Pressure and the Fermi velocity of LiNiSO (R3m)

For LiNiSO (R3m), the aim is a Fermi velocity of 2.94 ×10⁵ m/s within 0.02 ×10⁵ m/s, reached by varying the pressure. The runs use PBEsol in VASP. Calculations are available only at the settings 0, 4, 8 and 16 GPa.

The search begins at 0 GPa, where the result is 2.73 ×10⁵ m/s.

The value from the first run, made at the end of the available range, is too low. The search accordingly moves to the settings that remain on one side, beginning with 8 GPa, which gives 2.95 ×10⁵ m/s. With the result inside the tolerance, the search is complete after two runs.